**Looking through crystals that contain aluminium for the right minimum direct gap**

The question was which of 11 crystals that contain aluminium had a minimum direct gap of 0.47 eV, within 0.10 eV. We calculated the minimum direct gap one candidate at a time, with PBEsol in SIESTA. The geometries came from an earlier relaxation with PBE.

The table below gave the mean atomic mass of each candidate, known before the search started.

| candidate | structure | mean atomic mass (u) |
|---|---|---|
| NbAlO4 | P-4m2 | 31 |
| YAlO3 | R-3c | 33 |
| AlInBN3 | P3m1 | 32 |
| Y2Al5BN8 | P3m1 | 27 |
| Al2Ga3SbAs4 | Imm2 | 68 |
| Al3Ga2In3N8 | P3m1 | 42 |
| ScAlN2 | P4/mmm | 25 |
| Al2In3As4P | R3m | 73 |
| Al2Ga3P5 | I-4m2 | 42 |
| YAlBN3 | P3m1 | 28 |
| ScAl3O6 | P-3m1 | 22 |

We relied on a trend from earlier results for crystals that contain aluminium: a higher mean atomic mass mostly came with a smaller minimum direct gap.

1. Our first calculation was for NbAlO4 and gave a minimum direct gap of 2.08 eV.
2. That was too high, so the next crystal had a higher mean atomic mass. It was Al3Ga2In3N8, with 42 u, and it gave 0.59 eV.
3. The value was too high. Next came Al2Ga3SbAs4, a crystal with a higher mean atomic mass (68 u), and it gave 0.40 eV.

That matched 0.47 eV, which made this the crystal we had been after.